## Finding the biaxial strain in the (001) plane that gives NbN (I4_1md) the wanted density

We want to find the biaxial strain in the (001) plane at which NbN (I4_1md) has a density of 8.21 g/cm³, within 0.01 g/cm³. The runs are done with PBE in VASP. Keep in mind that calculations are available only at -2.25, -1.5, -0.75 and 0 %, so the answer has to be one of these settings.

A first run at 0 % gives 8.12 g/cm³. So far the result is too low. Recall that stretching a crystal usually lowers its density. Following that, we try −1.5 % next and obtain 8.31 g/cm³. Drawing a straight line through the last two results, we expect the target at about −0.71 %. The nearest setting we can use is −0.75 %, and it gives 8.21 g/cm³. This is within the tolerance, so the search stops here.

To close, the table shows all runs in the order in which they were made.

```
strain (%)  density (g/cm³)
0                      8.12
−1.5                   8.31
−0.75                  8.21
```